Which of 9 crystals of space group P6/mmm that contain aluminium has a Debye temperature of 402 K, within 10 K? The Debye temperature is calculated with PET-MAD-S 1.6 in UPET 0.3.1, one candidate at a time.

Before the search, the volume per atom of each candidate is known from previous calculations, as listed below.

\begin{tabular}{lr}
\hline
candidate & volume per atom (Å³) \\
\hline
NaZn3Al & 17.3 \\
Ti4Al3 & 16.2 \\
Al3Mo4 & 14.9 \\
CaAl2 & 22.5 \\
HfAl2 & 17.4 \\
Ta4Al3 & 16.5 \\
Nb4Al3 & 16.7 \\
NaAlGa3 & 19.4 \\
NbAl2 & 16.1 \\
\hline
\end{tabular}

Guide for the search: in earlier results for crystals of space group P6/mmm that contain aluminium, a larger volume per atom mostly came with a lower Debye temperature.

1. We start with Ti4Al3 and obtain 593 K.
2. This is too high, so the next candidate has a larger volume per atom: NaAlGa3, at 19.4 Å³. It gives 201 K.
3. The linear estimate from the last two results places the target near a volume per atom of 17.8 Å³. The closest candidate left is HfAl2 (17.4 Å³), which yields 394 K.

This crystal is the one sought, and the search ends.